### Biaxial strain in the (001) plane as a means of setting the volume per atom of NbReSi4 (C2/m)

We determine the biaxial strain in the (001) plane at which the volume per atom of NbReSi4 (C2/m) reaches 14.01 Å³ to within 0.02 Å³, using PET-OMAD-S calculations in UPET 0.3.1. The search is restricted to the discrete settings 0, +0.8, +1.6 and +2.4 %.

At 0 %, the first run returns 13.55 Å³. The present value is too low. Because stretching a crystal usually gives it more volume, the appropriate next setting is +1.6 %, and this yields 13.85 Å³. A straight line through the last two runs reaches the target at approximately +2.45 %. The nearest available setting, +2.4 %, gives 14.01 Å³. This value meets the target within the tolerance, and no further calculations are required.